# Matching the band gap of Ba2TeO (P3m1) to a goal through the pressure

The question here is at which pressure the band gap of Ba2TeO (P3m1) reaches 1.263 eV, within 0.030 eV. We answer it with PBE calculations in VASP 6.6.1. The available settings are limited to 0, 1.5, 3 and 4.5 GPa.

We start at 0 GPa and get 1.334 eV.

The value from the first run, made at one end of the range of settings, is too high. The remaining candidates all lie on one side of it. Taking 1.5 GPa next, we get 1.203 eV. The target of 1.263 eV sits between the results for 0 GPa and 1.5 GPa, two neighbouring settings, but neither comes within the tolerance. The search therefore ends with no setting found. The closer result belongs to 1.5 GPa at 1.203 eV, and a straight line between the two gives about 0.8 GPa as the point where the target would be met.